At which strain along [0001] under uniaxial stress does CdHgS2 (P3m1) have a minimum direct gap of 1.090 eV? We accept a deviation of 0.004 eV. The calculations use HSE06@PBE in GPAW. Before these calculations, the structures were relaxed with a different method, PBEsol. Only the settings -2, -1, 0, +1 and +2 % can be used for the runs.

First we calculate at +1 %. This gives 1.120 eV.

The result is above the target. To find the direction, we run at +2 %. This gives 1.092 eV.

This is within the tolerance, so the search ends.